# A wanted elastic constant C33 and where to find it among crystals that contain strontium

In this example we search 11 crystals that contain strontium for an elastic constant C33 of 274.94 GPa, allowing 10.00 GPa, and we calculate the elastic constant C33 of one candidate at a time with PBEsol in the unnamed plane-wave code.

The table below gives the formation energy of every candidate, taken from earlier calculations.

```
candidate	structure	formation energy (eV/atom)
Sr2Li2SeSF2	P4mm	-2.519
Ba4SrO5	I4/m	-2.629
Sr3Al2O6	I4/mmm	-2.987
BaSrHfSnO6	P4/nmm	-2.853
Sr3V2O8	R-3m	-2.934
Sr2Au2AsP	P-6m2	-0.936
SrPdGe3	I4mm	-0.614
SrGeSn	P-6m2	-0.459
Sr3TaGa3Si2O14	P321	-2.741
SrRhGe3	I4mm	-0.633
Sr2HfTaO6	P4/mmm	-3.150
```

Our choice is guided by earlier results for crystals that contain strontium, in which a higher formation energy mostly went along with a lower elastic constant C33. The search opens with SrGeSn, whose calculated elastic constant C33 is 53.77 GPa. Since the value is too low, the search turns to a lower formation energy, choosing BaSrHfSnO6 (−2.853 eV/atom). It gives 327.18 GPa. The straight line through the two most recent results reaches the target at a formation energy of about −2.396 eV/atom. Choosing the nearest remaining crystal, Sr2Li2SeSF2 with −2.519 eV/atom, we find 72.75 GPa. A straight line through the last two results puts the target at a formation energy of about −2.784 eV/atom. Of the crystals left, Sr3TaGa3Si2O14 comes nearest, with −2.741 eV/atom, and it gives 193.86 GPa. At this point the search can go no further. The rule we have followed, together with what the calculations have shown, puts the formation energy of the wanted crystal somewhere between −2.853 eV/atom and −2.741 eV/atom, yet none of the remaining candidates lies there. Of everything computed in the four runs, the value for BaSrHfSnO6 came closest, at 327.18 GPa.